Screening crystals of space group R-3c by minimum direct gap

Among 11 crystals of space group R-3c, the aim was a minimum direct gap of 3.77 eV to within 0.10 eV. Each candidate was calculated in turn with PBE in SIESTA.

From earlier calculations, the candidates had the following values of mean nearest-neighbour distance:

| candidate | mean nearest-neighbour distance (Å) |
|---|---|
| AlF3 | 1.8317 |
| Rb6Br4O | 3.0314 |
| Ca4PtO6 | 2.1874 |
| Al2S3 | 2.4030 |
| IrF3 | 2.0333 |
| ScBO3 | 1.5405 |
| Ba4PtO6 | 2.3391 |
| PtPb4O6 | 2.2235 |
| Sr4PtO6 | 2.2729 |
| InBO3 | 1.5545 |
| Cs6Br4O | 3.1817 |

We relied on a trend seen earlier for crystals of space group R-3c, where those with a larger mean nearest-neighbour distance mostly had a smaller minimum direct gap. First, PtPb4O6 was calculated and gave 0.27 eV. To bring the value up, we picked ScBO3, with a smaller mean nearest-neighbour distance of 1.5405 Å, and obtained 4.18 eV. From a straight line through the two latest results, the target lay near a mean nearest-neighbour distance of 1.6121 Å. We took InBO3, at 1.5545 Å, and obtained 2.85 eV. The search ended without a match. Going by the results so far and the rule that guided the search, the wanted crystal should have had a mean nearest-neighbour distance between 1.5405 Å and 1.5545 Å, but none of the untried candidates fell in that range. The closest result was that of ScBO3, at 4.18 eV.